Matching a set electron affinity among films with (110) faces that contain tellurium

This search covers 14 films with (110) faces that contain tellurium. It seeks an electron affinity of 3.845 eV (tolerance 0.080 eV) and calculates it with PBEsol in GPAW for one candidate at a time.

Known mean nearest-neighbour distance of the candidates, from earlier calculations, is listed below.

\begin{tabular}{lrrr}
\hline
candidate & crystal structure & film & mean nearest-neighbour distance (Å) \\
\hline
Hg2TeSe(110) & Pmc2\_1 & 3.9 Å & 2.636 \\
GaCuTe2(110) & I-42d & 6.4 Å & 2.533 \\
Ge2Sb2Te5(110) & P-1 & 10.1 Å & 2.798 \\
Ga2Cu2Te3S(110) & – & 8 Å, S at the surface & 2.410 \\
SrTe(110) & rock salt & 4.7 Å & 3.144 \\
Pb2TeS(110) & P4/mmm & 6.3 Å & 2.829 \\
SiTe2(110) & I-42d & 15.5 Å & 2.479 \\
HgTe(110) & zinc blende & 13.8 Å & 2.774 \\
KNaLi2Te2(110) & Pmma & 7.0 Å & 2.862 \\
HfGeTe4(110) & Cmc2\_1 & 3.8 Å & 2.681 \\
ZrGeTe4(110) & Cmc2\_1 & 11.5 Å & 2.719 \\
Sn4Pb2Te3Se3(110) & P2/m & 7.6 Å & 2.824 \\
NbBiTe4(110) & Imma & 5.7 Å & 2.701 \\
GeSnTe2(110) & P4/mmm & 12.2 Å & 2.838 \\
\hline
\end{tabular}

Earlier results for films with (110) faces that contain tellurium show that those with a larger mean nearest-neighbour distance mostly have a smaller electron affinity. This guides the choice here. First: SrTe(110), with an electron affinity of 2.339 eV. To bring the value up, HgTe(110) follows, whose mean nearest-neighbour distance of 2.774 Å is smaller. Result: 4.521 eV. A straight line through the last two results puts the target at a mean nearest-neighbour distance of about 2.889 Å. Of those left, KNaLi2Te2(110) comes nearest (2.862 Å) and gives 2.663 eV. A linear estimate gives a mean nearest-neighbour distance of about 2.806 Å. The closest remaining candidate is Ge2Sb2Te5(110), at 2.798 Å, with 4.464 eV. Joining the last two results by a straight line points to a mean nearest-neighbour distance of about 2.820 Å. Among the rest, Sn4Pb2Te3Se3(110), at 2.824 Å, is closest. Its result is 4.375 eV. Too high. Next comes GeSnTe2(110), with a larger mean nearest-neighbour distance of 2.838 Å, giving 3.853 eV. This is the crystal that was sought, and the search ends.